The aim is to find the biaxial strain in the (001) plane at which Co2AsP (Pmc2_1) has a mean nearest-neighbour distance of 2.217 Å, to within 0.001 Å. The runs use PET-MAD-S 1.6 in UPET. Only a fixed set of settings can be run here: -3.6, -2.4, -1.2 and 0 %.

A first run at −3.6 % comes out at 2.214 Å. So far the result is too low. We know that stretching a crystal usually moves its atoms apart. That points to −2.4 %, which gives 2.217 Å. Good enough. The search is finished.